Screening crystals that contain sodium for a target transverse speed of sound

Sought is the one among 14 crystals that contain sodium whose transverse speed of sound equals 3.24 km/s within 0.09 km/s. Each candidate is calculated in turn with SevenNet-l3i5 using SevenNet.

Earlier calculations give the following values of mean nearest-neighbour distance for the candidates.

```
candidate	mean nearest-neighbour distance (Å)
Na3Ta2SbO9 (P-3m1)	2.15
NaNb2BiO6 (Fm-3m)	2.20
Na2TaNbO6 (P4/m)	2.11
NaLaHf2O6 (P4/mmm)	2.21
Na3InO2 (Pmmm)	2.28
NaAgSe (P4/mmm)	2.85
Na2HCl (R-3m)	2.65
NaYSn2O6 (P4/mmm)	2.18
Na2BrCl (P4/mmm)	2.94
NaHf2BiO6 (Fm-3m)	2.23
NaYPb2O6 (P4/mmm)	2.28
Na2BeO2 (I4/mmm)	1.81
NaLiTaNbO6 (C2)	2.02
Na3CaLaSe4 (P-43m)	2.88
```

In earlier results for crystals that contain sodium, those with a larger mean nearest-neighbour distance were mostly the ones with a lower transverse speed of sound. This is used to pick the next candidate.

The first candidate is Na2BrCl, with a transverse speed of sound of 2.10 km/s.

The next candidate, Na2HCl, has a smaller mean nearest-neighbour distance (2.65 Å), as the last result was too low. It gives 2.63 km/s.

Too low. Moving to a smaller mean nearest-neighbour distance, the next choice is Na3InO2 (2.28 Å), which yields 2.43 km/s.

Against the rule of thumb, Na3InO2 moved the result away from the target. Clearly the mean nearest-neighbour distance is not the only factor, and the search goes on. Since the result is too low, the next candidate has a smaller mean nearest-neighbour distance. NaLiTaNbO6, with 2.02 Å, gives 2.08 km/s.

The result for NaLiTaNbO6 moved away from the target, against the rule of thumb, so the mean nearest-neighbour distance is not all that counts. The search continues. For Na2BeO2, chosen for its smaller mean nearest-neighbour distance of 1.81 Å after a result that was too low, the calculation gives 3.21 km/s.

That is close enough to 3.24 km/s, so the search stops after five runs.